# A survey of crystals that contain vanadium for a chosen density

To find which of 11 crystals that contain vanadium reaches a density of 12.467 g/cm³ within 0.300 g/cm³, the candidates are calculated one after another with VASP 6.6.1 at the TM level. The mean atomic mass of every candidate is already known and is listed in the following table.

```
candidate,structure,mean atomic mass (u)
V2In,I4/mmm,72
MgV2ZnO6,Amm2,29
Ca2VO4,I4/mmm,28
Ta3VC4,Pm-3m,80
ZrV3CN3,Amm2,37
V2W,I4/mmm,95
VCrB2,Amm2,31
VZnO3,Cmcm,33
TiVB2,Amm2,30
VWB2,Amm2,64
VS,WC type,42
```

Earlier results for crystals that contain vanadium show that those with a higher mean atomic mass mostly have a higher density, and this trend guided the choice of candidates. Beginning with ZrV3CN3, one obtains a density of 6.385 g/cm³. As the result falls short of the target, the search turns to a crystal with a higher mean atomic mass, namely Ta3VC4 (80 u), and obtains 12.562 g/cm³. This crystal is therefore the one that was sought, and the search ended there.